For Mg3CdO4 (Pm-3m), runs with CHGNet 0.3.0 in the chgnet package search for the pressure that brings the change in volume per atom to -3.246 %, within 0.200 %. At settings other than 1.5, 3, 4.5 and 6 GPa, no runs can be done.

Starting at 3 GPa yields -2.025 %. With the value above target and no direction yet known, a run at 6 GPa follows and yields -3.623 %. The target lies between the results at 3 GPa and 6 GPa, so 4.5 GPa is next. It gives -2.775 %. Neither 4.5 GPa nor 6 GPa hits the target of -3.246 % within the tolerance, although the two neighbouring settings bracket it. With -3.623 %, 6 GPa comes closest. On a straight line between their results, the target falls at about 5.3 GPa.